### Picking from crystals that contain magnesium a crystal with the right static permittivity

The question was which of 9 crystals that contain magnesium has a static permittivity of 29.9, to within 0.2. I calculated the static permittivity for one candidate at a time with PBE+D3(BJ) in VASP 6.6.1. Earlier calculations already give us the minimum direct gap for every candidate, listed here:

```
candidate         minimum direct gap (eV)
MgF2 (CdI2 type)                    6.799
Mg2Br3Cl (P2/m)                     4.606
MgI2 (CdI2 type)                    3.757
Li2MgO2 (P-3m1)                     5.241
MgCdCl4 (P2/m)                      3.845
MgCdI2Br2 (Pmm2)                    2.396
CaMgHN (I4_1md)                     1.682
MgCdH4O4 (C2/m)                     2.959
MgZnI4 (P2/m)                       2.380
```

Among crystals that contain magnesium, a larger minimum direct gap usually goes with a lower static permittivity, at least in earlier results. That steered which candidates I picked.

For Li2MgO2, the first candidate, the static permittivity came out as 8.5.

Being below the target, this pointed towards a smaller minimum direct gap, so I took CaMgHN next, with a minimum direct gap of 1.682 eV, and got 30.0.

This crystal fits the target, so no further candidates needed checking.